At which biaxial strain in the (0001) plane does the strain normal to the plane of TiTaAlC (P-3m1) reach -0.8 %, within 0.2 %? Calculations with PBEsol in VASP 6.6.1 answer this. We can compute results at -3, -1.5, +1.5 and +3 %, and at no other setting.

At -1.5 %, the first run yields 0.9 %. A value that is too high calls for a change of setting. Since a crystal that is stretched in a plane usually gets thinner across it, the change went toward +3 %. This gave -1.8 %. A straight line through the last two runs reaches the target at about +1.3 %. The nearest available setting is +1.5 %. It gives -0.9 %. This is close enough to the target of -0.8 %. The search stops here.